### Adjusting the pressure to set the lattice parameter a of K2ReCl2F4 (P4/mmm)

For K2ReCl2F4 (P4/mmm), the question is which pressure brings the lattice parameter a to 4.0808 Å, within 0.0050 Å. Runs with SevenNet-l3i5 in SevenNet settle it. We are restricted to the settings 0, 1.5, 3 and 4.5 GPa, since these are the only ones for which calculations can be run.

We begin at 0 GPa and obtain 4.1785 Å. The value so far is too high. Since pressure usually shortens the lattice parameters, the next setting lies on the side that corrects this, and it is 3 GPa. It gives 4.1042 Å. A straight line through the last two points meets the target at about 3.9 GPa. The nearest available setting, 4.5 GPa, yields 4.0782 Å. That is within the tolerance, and the search stops here.